Which biaxial strain in the (10-10) plane gives ZnAu5Pt6 (P-6m2) the wanted density

This entry records a search over biaxial strain in the (10-10) plane for ZnAu5Pt6 (P-6m2). The target is a density of 18.71 g/cm³, within 0.03 g/cm³, and each run is a PET-MAD-S 1.6 calculation in UPET. The available runs cover -1.6, -0.8, 0, +0.8 and +1.6 % and nothing in between.

I start at 0 % and get 19.02 g/cm³. With the value too high, I used what is known from physics: stretching a crystal usually lowers its density. That pointed me to +1.6 %, and the run gave 18.70 g/cm³. That is close enough, so no further runs were needed. Between the runs, the interpolated setting for exactly 18.71 g/cm³ is about +1.550 %.